This entry searches for the biaxial strain in the (010) plane at which AlGa2InO6 (Cm) has a band gap of 2.01 eV, within 0.02 eV. All runs use PBE in VASP. Runs are available only at -1, 0, +1 and +2 %.

Run 1 at 0 % gives 2.12 eV.

That is too high. One run does not show which way to go. A second run is made at +2 %. It gives 1.90 eV.

A linear estimate from the last two runs puts the target at about +1.0 %. The next run is at +1 %, the nearest setting. Result: 2.01 eV.

That is close enough to 2.01 eV. Search done after three runs.